Among 11 crystals that contain silicon, I look for one with a minimum direct gap of 2.57 eV, allowing 0.08 eV either way. Each candidate is calculated separately with PBEsol in GPAW.

For each candidate, the mean nearest-neighbour distance is known from earlier calculations and is given here.

```
candidate        structure  mean nearest-neighbour distance (Å)
HfNiSi        half-Heusler                                2.483
Si2SnCO8                C2                                1.563
ZnSiO3                Ibam                                1.697
SiGe2Sn              I-42d                                2.468
Si6Ge3Sn3N16            P1                                1.777
MgSiAsP         I2_12_12_1                                2.358
SiC                   R-3m                                1.751
SiGeP2O                 Cc                                1.933
Si4PbC5                I-4                                1.924
HfSiGeN4                Pm                                1.828
Zn2Si2As3P              C2                                2.327
```

I choose the next candidate using a trend from earlier results: in crystals that contain silicon, a larger mean nearest-neighbour distance mostly comes with a smaller minimum direct gap.

The first candidate is ZnSiO3. Its minimum direct gap comes out as 3.54 eV.

Too high, so the next candidate should have a larger mean nearest-neighbour distance. I pick SiGeP2O, with 1.933 Å, which gives 1.20 eV.

If I draw a straight line through the last two results, the target falls at a mean nearest-neighbour distance of about 1.795 Å. The closest remaining candidate is Si6Ge3Sn3N16, at 1.777 Å, and it yields 2.59 eV.

With this crystal I have found the one with 2.57 eV, after three runs in all.